# Selection from crystals of two elements by maximum zone-centre phonon frequency without LO shift

The task is to find, among 13 crystals of two elements, a crystal with a maximum zone-centre phonon frequency without LO shift of 198 cm⁻¹, within 20 cm⁻¹. Candidates are calculated one at a time with r2SCAN in VASP.

The mean nearest-neighbour distance of each candidate is known from earlier calculations and is listed below.

| candidate | structure | mean nearest-neighbour distance (Å) |
|---|---|---|
| Pd2Si | antifluorite | 2.46 |
| PdSn | NiAs type | 2.74 |
| MgSn | rock salt | 2.97 |
| Ti2N | I4_1/amd | 2.05 |
| SnO2 | fluorite | 2.20 |
| HfN | rock salt | 2.26 |
| MgTa | CsCl type | 2.88 |
| MoC | WC type | 2.20 |
| Ge3Sn | Cmcm | 2.50 |
| MgHf | Cmcm | 2.90 |
| Mo3Si | Fm-3m | 2.68 |
| LaPd3 | Cu3Au type | 2.97 |
| Li2O | antifluorite | 1.98 |

As a guide, earlier data on crystals of two elements show that the maximum zone-centre phonon frequency without LO shift is mostly lower for those whose mean nearest-neighbour distance is larger.

Candidate 1 is Mo3Si, and the result is 300 cm⁻¹.

Too high. Moving to a larger mean nearest-neighbour distance, the next candidate is MgTa (2.88 Å), with a result of 304 cm⁻¹.

With MgTa, the result moved away from the target instead of toward it. The mean nearest-neighbour distance evidently does not account for everything, and the search continues. With the result too high, the search turns to a larger mean nearest-neighbour distance. MgSn, with 2.97 Å, gives 207 cm⁻¹.

The search ends here, since this crystal meets the target within the tolerance.